# Selection of crystals of three elements by lattice thermal conductivity at 300 K

Among 13 crystals of three elements, one with a lattice thermal conductivity at 300 K of 10.7 W/(m K), within 0.9 W/(m K), was sought. Candidates were calculated one after another with PBEsol, using the unnamed plane-wave code.

The transverse speed of sound of each candidate, known from earlier calculations, was as follows.

```
candidate  structure  transverse speed of sound (km/s)
ZnHgSe2       Pmn2_1                             1.692
MgZn3Se4        P3m1                             2.202
MgZn4S5        I-4m2                             2.820
In6Sb5P         Pmm2                             1.963
CaWO4         I4_1/a                             2.279
Hg5Se4S          R3m                             1.343
SnPb6Te7        R-3m                             1.856
In5Sb4As         R3m                             1.928
CdSnAs2        I-42d                             2.055
Si5GeSn2        Cmm2                             3.354
Ba3SeS2        P-3m1                             2.303
Ga5In3Sb8      I-4m2                             2.071
Al7Sb6As         R3m                             2.673
```

Among crystals of three elements, a higher transverse speed of sound had mostly gone with a higher lattice thermal conductivity at 300 K in earlier results. The choice was guided by this.

The calculation for In5Sb4As, the starting candidate, gave 9.0 W/(m K). A candidate with a higher transverse speed of sound was needed because the result was too low. CdSnAs2, with 2.055 km/s, gave 7.9 W/(m K). The value for CdSnAs2 ran against the rule of thumb. The transverse speed of sound was therefore not the only factor. To raise the value, MgZn3Se4 was calculated next, its transverse speed of sound being 2.202 km/s and thus higher. The result was 11.3 W/(m K). With this result the crystal sought was found, and no further candidates were calculated.